**Reaching a target mean nearest-neighbour distance in Si2N2O (Cmc2_1) by adjusting the biaxial strain in the (010) plane**

The question here is at which biaxial strain in the (010) plane the mean nearest-neighbour distance of Si2N2O (Cmc2_1) reaches 1.701 Å, within 0.001 Å. We answer it with PBE calculations in SIESTA 5.4.2. The available settings are limited to -1.2, 0, +1.2 and +2.4 %.

The first calculation is done at +1.2 %. It comes out at 1.694 Å. Our current value is too low, and stretching a crystal usually moves its atoms apart. The search therefore moves to +2.4 %, which gives 1.701 Å. The result is close enough to the target, so we are done after two runs.